## Adjustment of share of Y replaced by Sc to set the band gap of Cs2YAsSe (P-6m2)

Target: band gap of Cs2YAsSe (P-6m2) equal to 0.972 eV ± 0.008 eV, varying the share of Y replaced by Sc. Method: PBE0, run in VASP 6.6.1. All calculations use structures previously relaxed with PBEsol. Calculations are available only at the following settings: 0, 33.3, 66.7 and 100 %.

At 100 % the calculation yields 0.813 eV. An extreme setting was used first and gave a value below the target. The search is thus confined to the settings on the opposite side, of which 33.3 % is taken next. It yields 0.949 eV.

The previous step did not go far enough, so the setting is moved on in the same direction, to 0 %. This gives 0.987 eV. None of the available settings gives a result within the tolerance of the target value. The results for 0 % and 33.3 %, which are neighbours, enclose 0.972 eV. The closer one belongs to 0 % and amounts to 0.987 eV. Linear interpolation places the target at about 13 %.

The following table lists each run described above, in the order performed.

| share replaced (%) | band gap (eV) |
|---|---|
| 100 | 0.813 |
| 33.3 | 0.949 |
| 0 | 0.987 |